The question is at which pressure the density of Na2O (antifluorite) reaches 2.70 g/cm³, within 0.03 g/cm³. Calculations with PBE+D3 in CP2K 2026.2 answer it. Calculations can be performed at 0, 5, 10 and 15 GPa and at no other setting.

The search starts at 0 GPa. The result is 2.46 g/cm³. The current value is too low. It is known that pressure raises the density. The next setting is chosen on that basis. The run uses 5 GPa. It gives 2.68 g/cm³. The target of 2.70 g/cm³ is met within the tolerance. The search stops here.